This search goes through 12 crystals of three elements to find one with an elastic constant C12 of 61 GPa, within 3 GPa. The elastic constant C12 is calculated with r2SCAN in VASP, one candidate at a time.

The table below collects the mean nearest-neighbour distance for all candidates, known from earlier calculations.

| candidate | structure | mean nearest-neighbour distance (Å) |
|---|---|---|
| CdSn3S4 | Pm-3m | 2.856 |
| Sc3PbC | Pm-3m | 2.466 |
| Ge2TeS | P4/mmm | 2.860 |
| CsMgBi | P4/nmm | 3.303 |
| Rb2PbCl6 | Fm-3m | 2.782 |
| HgCdSe2 | R3m | 2.666 |
| B2PN | P3m1 | 1.697 |
| GaBSb2 | P-4m2 | 2.420 |
| ScInN2 | P4/mmm | 2.290 |
| Sr3PbO | Pm-3m | 2.805 |
| MgHgO2 | R-3m | 2.025 |
| Cs2PtCl6 | Fm-3m | 2.632 |

What do earlier results for crystals of three elements tell us? Mostly, a larger mean nearest-neighbour distance goes together with a lower elastic constant C12, and we will let this guide the choice. As a first try, Sr3PbO gives 23 GPa. That falls short, so the next candidate is ScInN2, with a smaller mean nearest-neighbour distance of 2.290 Å. Its result is 76 GPa. A straight line through the last two results puts the target at a mean nearest-neighbour distance of about 2.436 Å. Among the crystals left, GaBSb2 comes nearest (2.420 Å), and it gives 24 GPa. So far the search has not found a match. From the results and the rule that guided the search, the crystal we want should have a mean nearest-neighbour distance between 2.290 Å and 2.420 Å, yet none of the remaining candidates falls in that range. The closest result came from ScInN2, with 76 GPa.